To find which of 14 films that contain aluminium reaches a band gap of 1.60 eV (within 0.06 eV), candidates were run one by one with PBEsol in Quantum ESPRESSO 7.5.

Earlier calculations give the mean nearest-neighbour distance for every candidate, as listed below.

```
candidate          crystal structure                     film  mean nearest-neighbour distance (Å)
AlInP2(11-20)                    R3m                   10.0 Å                                 2.39
AlCuO2(11-20)               P6_3/mmc                    5.7 Å                                 1.81
AlIn2Sb3(100)                  I-4m2                    4.5 Å                                 2.71
Sc2AlIn3P2N4(010)                  –   10 Å, P at the surface                                 2.14
AlGaIn2N4(11-20)                 R3m                    6.7 Å                                 1.94
Al7In2(311)                        –  11 Å, In at the surface                                 2.83
Nb2Al3Ga3(100)                     –   8 Å, Ga at the surface                                 2.68
Al3Cu(111)                Cu3Au type                    4.5 Å                                 2.71
AlGa2N3(11-20)                  P3m1                    6.3 Å                                 1.86
Al2PN(11-20)                    R-3m                    6.3 Å                                 2.01
Al2Cu3(001)                     C2/m                    4.2 Å                                 2.45
AlGa2In2P5(11-20)                R3m                    6.0 Å                                 2.38
InAlN2(11-20)                      –   8 Å, In at the surface                                 1.92
AlGaAsN(11-20)                  P3m1                    7.0 Å                                 2.01
```

Within films that contain aluminium, the mean nearest-neighbour distance and the band gap have tended to move in opposite directions: those with a larger mean nearest-neighbour distance mostly have a smaller band gap. This informs the choice.

First up is AlGaIn2N4(11-20), at 0.90 eV.

Next, AlCuO2(11-20), picked for its smaller mean nearest-neighbour distance of 1.81 Å because the last value was too low. It returns 1.59 eV.

This is the crystal the search was looking for, so it ends here.